Calculations with PBEsol, performed in the unnamed plane-wave code, are used to determine the share of In replaced by Al at which InCuO2 (R-3m) attains a volume per atom of 9.8 Å³, to within 0.2 Å³. The set of settings at which calculations were possible is limited to 0, 33.3, 66.7 and 100 %.

The first calculation, at 33.3 %, gives 12.3 Å³. The result exceeds the target, but one run alone does not show which way to move. A second run at 100 % gives 9.9 Å³. Since this agrees with the target of 9.8 Å³ to within the tolerance, the search concludes after two runs.